# Mean nearest-neighbour distance of KNbO3 (cubic perovskite) as a function of biaxial strain in the (001) plane

Question: at which biaxial strain in the (001) plane does the mean nearest-neighbour distance of KNbO3 (cubic perovskite) reach 2.1707 Å, within 0.0008 Å? Answered by calculations with PBEsol in GPAW. Only the settings 0, +0.75, +1.5 and +2.25 % are available for calculation.

First run, at 0 %: 2.1546 Å.
It is known that stretching a crystal usually moves its atoms apart. With the value too low, the search moves to +1.5 %, which gives 2.1651 Å.
Estimate (straight line, last two runs): +2.30 %. Available setting closest to it: +2.25 %, with 2.1705 Å.
The target is 2.1707 Å, and this result is within the tolerance. Total: three runs.